Search among 11 crystals that contain tin for an effective electron mass of 0.21 mₑ, within 0.04 mₑ. Each effective electron mass is calculated separately, with PBEsol in the unnamed code.

The table lists the minimum direct gap of each candidate. The values come from earlier calculations.

| candidate | structure | minimum direct gap (eV) |
|---|---|---|
| SnC3O8 | C2 | 2.892 |
| HfSnO4 | P-3m1 | 2.280 |
| HfSnPb2O6 | P4/mmm | 2.436 |
| Ba3Ti2SnO9 | Cmmm | 2.435 |
| SiGe2SnO8 | Immm | 1.956 |
| SnO2 | rutile | 0.919 |
| Zr2HfSnSe2O6 | Fmm2 | 1.586 |
| SnO2 | I4_1/amd | 1.909 |
| Sr2TiSnO6 | Pmm2 | 2.877 |
| Zr2SnO6 | C2 | 3.842 |
| Ba4Zr3SnO12 | P4/mmm | 3.066 |

Among crystals that contain tin, earlier results link the two properties. When the minimum direct gap is larger, the effective electron mass is mostly larger. The choice follows this.

Start with Ba3Ti2SnO9. Result: 2.25 mₑ. Since the result is too high, the next candidate has a smaller minimum direct gap. This is SnO2 (rutile), with 0.919 eV. Its result: 0.18 mₑ. The result is within the tolerance. The search ends with this crystal.